# Crystals of space group Imm2: search by refractive index

The goal is a refractive index of 2.812, within 0.040, among 12 crystals of space group Imm2. We calculate candidates one by one with LDA in VASP. The table below lists the band gap of each candidate from earlier calculations.

```
candidate,band gap (eV)
Al4GaP5,1.42
MgZn2Te3,1.55
P3N5,2.56
Al3As2P,1.30
SrCaSn2O6,2.35
Al4GaAs5,1.30
SrCaHf2O6,4.05
MgZn2Se3,1.63
SrCaZr2O6,3.69
YScGaN3,0.81
YScInN3,1.07
MgZn2O3,1.52
```

Earlier results for crystals of space group Imm2 suggest a rule of thumb. If the band gap is larger, the refractive index is mostly lower, and this steers the search.

For MgZn2Se3, the first candidate, we get 2.531.

Too low, so we pick YScInN3, with a smaller band gap of 1.07 eV, and get 3.074.

The result is too high. Next comes MgZn2Te3, whose band gap is larger at 1.55 eV, and it yields 2.786.

So this crystal is the one we look for, found after three runs.